We search for the biaxial strain in the (0001) plane that gives Mo2TeSe3 (P3m1) an effective hole mass of 0.918 mₑ within 0.020 mₑ. The effective hole mass is calculated with PBE+D3(BJ) in GPAW 26.7.0. Only the settings -1.2, 0, +1.2 and +2.4 % are available for calculation.

At 0 %, the first run yields 1.158 mₑ.

This value is too high. One run does not show which way to move, so a second run is made at -1.2 %. It gives 1.387 mₑ.

A linear estimate gives about +1.3 %. The nearest setting that can be used is +1.2 %. It gives 1.011 mₑ.

The direction was right, but the step was short. At +2.4 %, further on, the result is 0.907 mₑ.

This is within the tolerance. The search is complete.